Screening crystals that contain indium for a target maximum zone-centre phonon frequency without LO shift

Which of 11 crystals that contain indium has a maximum zone-centre phonon frequency without LO shift of 485.68 cm⁻¹ (tolerance 20.00 cm⁻¹)? Candidates are evaluated sequentially with PET-OMAD-S in UPET.

For each candidate, the volume per atom is available from earlier calculations and is given in the table below.

| candidate | volume per atom (Å³) |
|---|---|
| In4SbP3 (I-42m) | 27.40 |
| In6MoO12 (R-3) | 12.33 |
| AlGa2InP4 (I-42m) | 21.42 |
| AlGa4InN6 (P3m1) | 11.88 |
| In4SiPbP4 (Amm2) | 23.22 |
| KInS2 (I-42d) | 28.41 |
| In4Au (Ccce) | 24.09 |
| ScAl2In3N6 (P3m1) | 13.57 |
| AlGaIn6As8 (Pm) | 26.88 |
| InAg5SnSb (Pmm2) | 19.52 |
| AlIn4Sb5 (I-4m2) | 33.42 |

Candidates are ordered using a trend found earlier for crystals that contain indium, in which a larger volume per atom mostly goes with a lower maximum zone-centre phonon frequency without LO shift.

The first candidate, In4Au, gives a maximum zone-centre phonon frequency without LO shift of 140.93 cm⁻¹.

The last value lies below the target. Moving to a smaller volume per atom, ScAl2In3N6 (13.57 Å³) is calculated, and 754.74 cm⁻¹ is obtained.

From a linear fit to the last two results, the target corresponds to a volume per atom near 18.18 Å³. InAg5SnSb, at 19.52 Å³, is calculated next: 143.92 cm⁻¹.

We find no crystal that meets the criterion. The expected volume per atom lies between 13.57 Å³ and 19.52 Å³, as inferred from the computed values and the rule used to select candidates. None of the candidates not yet computed has a volume per atom in that range. The closest computed value, 754.74 cm⁻¹, belongs to ScAl2In3N6.